At which share of Zn replaced by Mg does the volume per atom of ZnS (zinc blende) attain 20.7 Å³, within a tolerance of 0.2 Å³? This question is addressed by PBEsol calculations in GPAW 26.7.0. In the present work, only the settings 0, 25, 50, 75 and 100 % were accessible to calculation.

An initial calculation at 0 % yields 19.2 Å³. A result that is too low at the outermost setting leaves only one direction open. The subsequent run therefore used 50 %, for which the value was 20.8 Å³. The value thus meets the target of 20.7 Å³ within the stated tolerance, and the search ends here after two runs.